Target: a mean nearest-neighbour distance of 2.215 Å for Ba2RuSnO6 (P4/mmm), within 0.001 Å. Setting to vary: strain along [100] under uniaxial stress. Each value is calculated with PBE in CP2K 2026.2. Only -2, -1, 0, +1 and +2 % can be used as settings.

We start at +2 %. The result is 2.232 Å.

We try 0 % next, because the value is too high and stretching a crystal usually moves its atoms apart. The run gives 2.227 Å.

That moved toward the target but did not reach it. We continue to -1 %, which gives 2.222 Å.

The last two runs define a straight line. It meets the target at roughly -2.4 %. At -2 %, the nearest setting, we get 2.215 Å.

The tolerance is met, and no further run is needed.